Among 11 crystals that contain mercury, one with an elastic constant C44 of 11.8 GPa within 0.9 GPa is the goal. We compute the elastic constant C44 candidate by candidate with PET-OMAD-S in UPET.

The table below collects the volume per atom of every candidate, taken from earlier calculations.

```json
[
  {"candidate": "MgHg2Te3", "structure": "I-4m2", "volume per atom (Å³)": 34.174},
  {"candidate": "Hg5TeSe4", "structure": "I-4m2", "volume per atom (Å³)": 29.964},
  {"candidate": "Sr2TlCdHg4", "structure": "R-3m", "volume per atom (Å³)": 25.677},
  {"candidate": "ZnCd2HgTe4", "structure": "P-4m2", "volume per atom (Å³)": 32.710},
  {"candidate": "MgHgSe2", "structure": "P-4m2", "volume per atom (Å³)": 27.399},
  {"candidate": "CuAgHgSnS4", "structure": "I-4", "volume per atom (Å³)": 22.283},
  {"candidate": "Hg5Te4Se", "structure": "I4/mmm", "volume per atom (Å³)": 26.301},
  {"candidate": "ZnHgS2", "structure": "P4/mmm", "volume per atom (Å³)": 18.169},
  {"candidate": "Hg2TeS", "structure": "R3m", "volume per atom (Å³)": 29.879},
  {"candidate": "BeHgS2", "structure": "P6_3mc", "volume per atom (Å³)": 19.097},
  {"candidate": "Ti3Hg", "structure": "Cu3Au type", "volume per atom (Å³)": 16.920}
]
```

For crystals that contain mercury, earlier results link a larger volume per atom to a lower elastic constant C44 in most cases, and the search relies on this link.

The search starts with CuAgHgSnS4, whose elastic constant C44 comes out at 22.8 GPa. Since the value is too high, the search moves to MgHgSe2, whose volume per atom is larger at 27.399 Å³. Its result is 19.9 GPa. The value lies above the target, and Hg5TeSe4, with a larger volume per atom of 29.964 Å³, comes next. The calculation yields 18.3 GPa. That is too high, so the next candidate has a larger volume per atom: ZnCd2HgTe4, at 32.710 Å³. It gives 21.7 GPa. The result for ZnCd2HgTe4 runs against the rule of thumb and moves away from the target. Since the volume per atom is not the whole story, the search carries on. To bring the result down, the next candidate is MgHg2Te3, whose volume per atom of 34.174 Å³ is larger. It gives 11.5 GPa. This matches the target of 11.8 GPa, and the search stops after five runs.